One at a time, 9 crystals that contain nickel are calculated with r2SCAN in VASP until one reaches a mean nearest-neighbour distance of 2.26 Å, within 0.01 Å. The candidates and their known mean atomic masses:

```
candidate	structure	mean atomic mass (u)
Ni4SiGe	Pmmn	55.91
Hf2NiPt5Si8	Pm	100.98
NiPt2RuSi4	Pm	82.78
Ni2Cu5	C2/m	62.16
NiMo	P4/mmm	77.32
NiPdIrSi6	Imm2	58.43
Cr3NiPb4	P-3m1	130.44
NiSi	Pnma	43.39
TiNi2PtSi4	Pm	59.08
```

Within crystals that contain nickel, earlier results indicate that the mean nearest-neighbour distance is mostly larger where the mean atomic mass is higher. This guides which candidate comes next.

1. First calculated is Cr3NiPb4: 2.75 Å.
2. Too high, so the search moves to a lower mean atomic mass and takes NiSi (43.39 u), which yields 2.26 Å.

This crystal fits the target, and no further candidates are needed.